# Which of the crystals with the rock-salt structure has the wanted elastic constant C11

Target: an elastic constant C11 of 229.7 GPa, within 10.0 GPa, among 12 crystals with the rock-salt structure. Candidates are computed in turn with PET-OMat-S in UPET 0.3.1.

The mean nearest-neighbour distance of every candidate is known from earlier calculations and listed below.

| candidate | mean nearest-neighbour distance (Å) |
|---|---|
| NaH | 2.42 |
| CeS | 2.85 |
| InN | 2.36 |
| SnPb | 3.16 |
| CoH | 1.85 |
| SnBi | 3.18 |
| HfAs | 2.71 |
| SrTe | 3.36 |
| BaS | 3.23 |
| ZrO | 2.30 |
| SnTe | 3.20 |
| GaN | 2.14 |

The choice is guided by earlier results for crystals with the rock-salt structure: a larger mean nearest-neighbour distance has mostly come with a lower elastic constant C11. The search starts with NaH, which gives 47.7 GPa. Since the result falls short of the target, the next candidate is chosen with a smaller mean nearest-neighbour distance. This is CoH, with a mean nearest-neighbour distance of 1.85 Å, and its calculation yields 365.5 GPa. From the last two results, a straight line points to a mean nearest-neighbour distance near 2.09 Å. GaN is nearest among those left, with 2.14 Å, and gives 308.4 GPa. The result is too high. Next comes InN, whose mean nearest-neighbour distance is larger (2.36 Å). It gives 232.4 GPa. This is the crystal that was wanted, and the search ends.